**Setting the density of K2Sn2Se5 (C2/c) through the choice of pressure**

Task: find the pressure at which K2Sn2Se5 (C2/c) has a density of 4.77 g/cm³ ± 0.03 g/cm³, using PET-MAD-S 1.6 in UPET 0.3.1. The available settings are 0, 1.5, 3 and 4.5 GPa, and no others.

The first run, at 1.5 GPa, gives 4.56 g/cm³. The value so far is too low. Since pressure raises the density, the next setting is 3 GPa, which gives 4.78 g/cm³. The result is close enough to 4.77 g/cm³, and the search ends here. Interpolation between runs puts the exact value of 4.77 g/cm³ at about 2.93 GPa.